**Finding a crystal with a target minimum optical phonon frequency among crystals of space group Imm2**

Using SevenNet-l3i5 in SevenNet, we compute the minimum optical phonon frequency of 13 crystals of space group Imm2 one by one until a candidate reaches 45.1 cm⁻¹ within 3.0 cm⁻¹. We list the bulk modulus of all candidates, taken from earlier calculations, in the table below.

| candidate | bulk modulus (GPa) |
|---|---|
| Zn5TeSe3S | 57 |
| Zn2CuO3 | 124 |
| TiTaNbC3 | 299 |
| SrCaHf2O6 | 159 |
| YScInN3 | 164 |
| TaNbAsP | 189 |
| Mg3Se2S | 47 |
| Zn3Sn2O5 | 73 |
| NiRu5Si3Ge3 | 242 |
| TiCoNiSi6 | 136 |
| Al2In3Sb3As2 | 46 |
| ZnCdHgSe3 | 47 |
| YSc2In2N5 | 168 |

Among crystals of space group Imm2, earlier results indicate that the bulk modulus and the minimum optical phonon frequency mostly rise together, with a higher bulk modulus pointing to a higher minimum optical phonon frequency. This guides the search.

For TiTaNbC3, the first candidate, the calculation gives 112.9 cm⁻¹. This is too high, so we turn to a crystal with a lower bulk modulus: TiCoNiSi6, with a bulk modulus of 136 GPa, gives 114.3 cm⁻¹. Contrary to the rule of thumb, TiCoNiSi6 takes the value further from the target. The bulk modulus evidently does not decide the outcome alone, and the search goes on. To bring the value down, we move to Al2In3Sb3As2, which has a lower bulk modulus (46 GPa). Its result is 32.9 cm⁻¹. A linear estimate from the last two results places the target near a bulk modulus of 59 GPa. The nearest remaining candidate, Zn5TeSe3S with 57 GPa, yields 41.7 cm⁻¹. The value falls short of the target. We therefore choose Zn3Sn2O5, whose bulk modulus is higher at 73 GPa, and obtain 44.5 cm⁻¹. This crystal fulfils the criterion, which concludes the search.